This search examines 12 films that contain sulfur for an electron affinity of 3.628 eV, with a tolerance of 0.060 eV. Each candidate is calculated individually with PBE, using GPAW. Earlier calculations provide the band gap for every candidate, as given in the following table.

| candidate | crystal structure | film | band gap (eV) |
|---|---|---|---|
| Zn2CdS3(100) | I-4m2 | 7.9 Å | 1.96 |
| In2TeS(100) | Pmn2_1 | 6.4 Å | 0.45 |
| SnPbSeS(11-20) | R3m | 4.3 Å | 1.39 |
| In2SeS2(100) | C2 | 9.9 Å | 0.93 |
| ZnHgSeS(11-20) | P3m1 | 8.3 Å | 1.38 |
| As2Te2S(010) | C2/m | 7.7 Å | 0.79 |
| NaBiS2(100) | Fdd2 | 4.1 Å | 2.14 |
| Ge2SnTe2S(010) | Cm | 6.3 Å | 0.56 |
| Ag2S(010) | Cmcm | 7.4 Å | 1.83 |
| Ge2TeS(010) | Cm | 12.1 Å | 0.93 |
| Na4SnS4(001) | P-42_1c | 10.5 Å | 2.05 |
| Zn4TeSe2S(11-20) | P3m1 | 6.1 Å | 2.10 |

Among films that contain sulfur, a larger band gap has in earlier results mostly gone with a smaller electron affinity, and the selection is guided accordingly. Starting with Ge2SnTe2S(010), one obtains an electron affinity of 4.206 eV. The value is above the target. A larger band gap is therefore sought, and Ge2TeS(010) (0.93 eV) is calculated next, giving 4.046 eV. A straight line through the last two results puts the target at a band gap of about 1.90 eV. Of the remaining candidates, Zn2CdS3(100) comes closest, at 1.96 eV, and gives 4.009 eV. This is too high, so a crystal with a larger band gap is taken next. The choice is NaBiS2(100), with a band gap of 2.14 eV, and it gives 2.791 eV. Drawing a straight line through the two most recent results, one expects the target at a band gap of roughly 2.02 eV. Among those left, Na4SnS4(001) (2.05 eV) is nearest, and its result is 3.825 eV. Since the result is too high, the search moves to a larger band gap. The candidate Zn4TeSe2S(11-20), whose band gap is 2.10 eV, gives 3.616 eV. Accordingly, this is the crystal sought, and the search is concluded.